A search was made for the pressure at which the mean nearest-neighbour distance of Sb2Te3 (R-3m) equals 2.9816 Å to within 0.0020 Å, using CHGNet 0.3.0+D3(BJ) as implemented in the chgnet package. Only the settings 0, 1.5, 3 and 4.5 GPa can be examined, as the runs are restricted to these values.

At 3 GPa, the initial run yields 2.9922 Å.

It is known that pressure usually brings the atoms closer together. As the result so far was too high, the search continued with 4.5 GPa, yielding 2.9810 Å.

This lies within the tolerance, and the search ended there.